The task is to find the pressure at which InAuPd2 (Heusler) has a volume per atom of 16.106 Å³, to within 0.040 Å³. Each run uses PBEsol in VASP. Runs can only be done at 0, 2.5, 5 and 10 GPa. Nothing in between is available.

A first run at 0 GPa gives a value of 16.328 Å³. So far the result is too high. It is known that pressure lowers the volume per atom. This points to 5 GPa as the next setting, and it gives 15.877 Å³. From a linear estimate through the last two points, the target lies near 2.5 GPa. The closest available setting, 2.5 GPa, yields 16.092 Å³. That is close enough to the target of 16.106 Å³, so the search stops here after three runs.

The table lists all runs described above, in the order in which they were made.

```
pressure (GPa)	volume per atom (Å³)
0	16.328
5	15.877
2.5	16.092
```